Using PBEsol in GPAW, we look for the biaxial strain in the (0001) plane at which the minimum direct gap of AlN (wurtzite) equals 3.832 eV to within 0.040 eV. Keep in mind that calculations are available only at -1.2, 0, +1.2 and +2.4 %, so the answer has to be one of these settings.

A first run at 0 % gives 4.063 eV. The value is above the target. With only one point we cannot yet tell the direction, so we try −1.2 %, which gives 4.309 eV. The linear estimate through the last two runs is about +1.1 %. At +1.2 %, the nearest setting available, the result is 3.817 eV. The result lies within the tolerance, and we are done.